**Finding a target density of states near the Fermi level within crystals that contain tungsten**

Here 8 crystals that contain tungsten are searched for a density of states near the Fermi level of 0.10 states/eV per atom, within 0.01 states/eV per atom. TPSS runs in VASP take them one after another.

Known in advance, the mean atomic mass of each candidate is listed below:

```
candidate	mean atomic mass (u)
ZrNb2WN4 (P3m1)	64.6
InWO4 (Cmmm)	60.4
K2ZrWO6 (P4/mmm)	44.9
WMoN2 (P-3m1)	77.0
KNbCdWO6 (F-43m)	52.4
WN (WC type)	98.9
Co3Ir3W2 (Amm2)	140.1
Ta2W3C2N3 (Pm)	97.9
```

In earlier results on crystals that contain tungsten, mean atomic masses and densities of states near the Fermi level mostly rise together: a higher mean atomic mass, a higher density of states near the Fermi level. That guides the choice.

The first candidate is KNbCdWO6. Its density of states near the Fermi level comes out as 0.29 states/eV per atom. To bring the value down, the next candidate has a lower mean atomic mass: K2ZrWO6 (44.9 u). It returns 0.10 states/eV per atom. The search ends here, after two runs. This crystal is the one sought.